Among 9 films that contain scandium, we look for one whose work function is 2.99 eV, to within 0.03 eV. Each candidate is calculated separately with LDA, using GPAW.

The table below summarizes the mean nearest-neighbour distance of each candidate, taken from earlier calculations.

| candidate | crystal structure | film | mean nearest-neighbour distance (Å) |
|---|---|---|---|
| LiSc(0001) | – | 10 Å, Sc at the surface | 3.0527 |
| ScCoSi(010) | Pnma | 7.9 Å | 2.3479 |
| Y3Sc2N5(001) | – | 12 Å, Sc at the surface | 2.2244 |
| YSc(001) | – | 10 Å, Sc at the surface | 3.2175 |
| SrScSi2(100) | – | 9 Å, Sc at the surface | 2.6962 |
| ScSb(110) | rock salt | 10.2 Å | 2.8275 |
| ScRuGe(10-10) | P-62m | 17.8 Å | 2.5453 |
| ScCoTeSe(11-20) | P3m1 | 5.5 Å | 2.4070 |
| ScZr2C3(001) | I4/mmm | 13.8 Å | 2.2678 |

For films that contain scandium, earlier results suggest a simple trend: the mean nearest-neighbour distance and the work function tend to move in opposite directions, so a larger mean nearest-neighbour distance mostly means a smaller work function. We let this trend guide the search.

We begin with LiSc(0001), which gives 3.86 eV. That lies above the target, so we look for a larger mean nearest-neighbour distance. The choice is YSc(001), whose mean nearest-neighbour distance is 3.2175 Å, and the result is 3.00 eV. That matches the target of 2.99 eV, so this is the crystal we wanted, and the search is complete after two runs.